Aim of this series: pick out, from 12 crystals of space group Pmm2, a crystal with a density of states near the Fermi level of 0.97 states/eV per atom within 0.03 states/eV per atom, calculating one candidate at a time with PW91 in SIESTA 5.4.2. The crystal structures had been relaxed with PBEsol before these calculations.

Candidates, with their mean atomic mass already known:

```
candidate   mean atomic mass (u)
AlBSbN                      43.4
Ti3WSi4                     55.0
VMnNi6                      57.3
AlBAsN                      31.7
Ga4BiAs3                    89.1
ZrTaSiGe                    93.2
AlBPN                       20.7
AlIn3Sb2N2                  80.4
Co5Re3                     106.7
Sr2Al2GaGe                  61.9
ZrHfSiGe                    92.6
CoAg3                       95.6
```

The next candidate was chosen using earlier results for crystals of space group Pmm2, in which a higher mean atomic mass mostly came with a higher density of states near the Fermi level.

The first crystal calculated was AlIn3Sb2N2, with a result of 0.34 states/eV per atom. The last result was below the target. Next was Co5Re3, chosen for its higher mean atomic mass of 106.7 u, and it gave 0.98 states/eV per atom. Its result lay within the tolerance, so this was the crystal looked for. The search ended after two runs.